The aim was to find the pressure at which the minimum direct gap of AlAs (zinc blende) reached 3.466 eV, within 0.010 eV. This was answered with GLLB-SC calculations in GPAW. The crystal structures had been relaxed with PBEsol beforehand. Only the settings 0, 1, 2 and 3 GPa were available for the runs.

The search began at 0 GPa, which gave 3.299 eV. With the first run already at the end of the available settings and its result too low, only one side was left to search. The run at 1 GPa followed and gave 3.387 eV. The last two runs, joined by a straight line, met the target near 1.9 GPa. The next run used 2 GPa, as near as was available, and gave 3.470 eV. With this the target was reached within the tolerance. The search took three runs in total.